Among 9 crystals of two elements, the aim is to find one with a maximum zone-centre phonon frequency without LO shift of 328 cm⁻¹, within 30 cm⁻¹. The maximum zone-centre phonon frequency without LO shift is calculated with PET-OMAD-S+D3(BJ) in UPET 0.3.1, one candidate at a time.

The mean atomic mass of each candidate needs no new calculation. It is given in the table below.

| candidate | structure | mean atomic mass (u) |
|---|---|---|
| V2O5 | P2_1/m | 25.98 |
| InN | wurtzite | 64.41 |
| InP | wurtzite | 72.90 |
| SnSe2 | rutile | 92.22 |
| Si3N4 | P6_3/m | 20.04 |
| InAs | wurtzite | 94.87 |
| NiO2 | P-3m1 | 30.23 |
| SrC2 | C2/c | 37.21 |
| InSb | wurtzite | 118.29 |

Earlier results for crystals of two elements show that the mean atomic mass and the maximum zone-centre phonon frequency without LO shift mostly move in opposite directions. This trend guides the choice of candidates.

The calculation begins with InSb and yields 182 cm⁻¹.

Too low a value calls for a lower mean atomic mass. The candidate SnSe2, with 92.22 u, is calculated next and gives 214 cm⁻¹.

The result is below the target. Moving to a lower mean atomic mass leads to InP, whose mean atomic mass is 72.90 u. The calculation gives 337 cm⁻¹.

InP meets the target with 337 cm⁻¹. The search needed three runs.